You wanted to know at which share of B replaced by Al BP (zinc blende) has a density of 2.401 g/cm³, to within 0.030 g/cm³. I ran PBEsol in ABINIT 10.8.3 at several settings to find out. Keep in mind that the calculations can only be done at 0, 25, 50, 75 and 100 %.

First I tried 100 % and got 2.353 g/cm³. Because the starting run was at the edge of the settings and fell short, the candidates narrowed to one side. Running 75 % gave 2.489 g/cm³. Neither of the adjacent settings 75 % and 100 % gets within the tolerance, although 2.401 g/cm³ lies between what they give. The best of them is 100 %, with 2.353 g/cm³. By linear interpolation the target would be reached at about 91 %, which is not one of the available settings.